Task: among 8 point defects in crystals that contain niobium, find one with a substitution energy of 2.9 eV ± 0.2 eV. Each candidate is calculated separately with BEEF-vdW in VASP.

Earlier calculations give the following distances to the site's neighbours for the candidates.

| candidate | crystal structure | defect | mean distance to neighbours (Å) |
|---|---|---|---|
| CaNbPd6 | P4/mmm | Mg-doped, cell of 32 atoms | 2.89 |
| Nb2Si3C5 | P3m1 | Ge-doped, cell of 40 atoms | 2.43 |
| TiNb2Mo3 | P4/mmm | Cr-doped, cell of 24 atoms | 2.72 |
| NbN | WC type | Ge-doped, cell of 36 atoms | 2.37 |
| NbAlCo2 | Heusler | Fe-doped, cell of 32 atoms | 2.58 |
| NbAl5Ni2 | I4/mmm | Co-doped, cell of 32 atoms | 2.58 |
| Nb2C | CdI2 type | Ge-doped, cell of 27 atoms | 2.41 |
| Nb | bcc | Cr-doped, cell of 32 atoms | 2.78 |

In earlier results for point defects in crystals that contain niobium, distances to the site's neighbours and substitution energies mostly move in opposite directions: a larger distance to the site's neighbours, a lower substitution energy. The selection follows this trend.

First run: Co-doped NbAl5Ni2, giving 0.1 eV. Below the target. Next is Ge-doped NbN, whose distance to the site's neighbours is smaller at 2.37 Å, with a result of 4.5 eV. Linear estimate: distance to the site's neighbours ≈ 2.45 Å. Closest remaining candidate: Ge-doped Nb2Si3C5, at 2.43 Å. Result: 2.8 eV. That is the crystal sought. Search complete after three runs.